This section determines the strain along [001] under uniaxial stress at which the mean nearest-neighbour distance of K2S (antifluorite) reaches 3.212 Å, within 0.001 Å. The question is answered by calculations with r2SCAN in VASP 6.6.1. For this purpose, computations are limited to the values 0, +0.75, +1.5 and +2.25 %.

A first calculation is carried out at 0 % and returns 3.208 Å.

The result so far is too low. The relation that stretching a crystal usually moves its atoms apart determines the side on which the search continues, and the calculation at +0.75 % yields 3.212 Å. The target is thereby reached within the tolerance, and the search closes after two runs.